At which biaxial strain in the (100) plane would the density of Li2TaNbO6 (Amm2) come to 4.375 g/cm³, within 0.020 g/cm³? This was determined by PBE calculations in VASP 6.6.1. The set of settings at which runs could be made was restricted to 0, +1.5, +3 and +4.5 %.

A first calculation was made at +4.5 %. The result was 4.143 g/cm³. The current value was too low, and stretching a crystal usually lowers its density. Accordingly, +3 % was chosen as the next setting. Its run gave 4.239 g/cm³. The last two runs, joined by a straight line, pointed to about +0.9 %. At +1.5 %, the closest available setting, the result was 4.336 g/cm³. The change was in the right direction but too small. A run further on, at 0 %, gave 4.435 g/cm³. No available setting met the tolerance. Settings 0 % and +1.5 % were neighbours whose results bracketed the target of 4.375 g/cm³, yet both fell outside the tolerance. The closest result, 4.336 g/cm³, came from +1.5 %. Linear interpolation between them placed the target at about +0.9 %.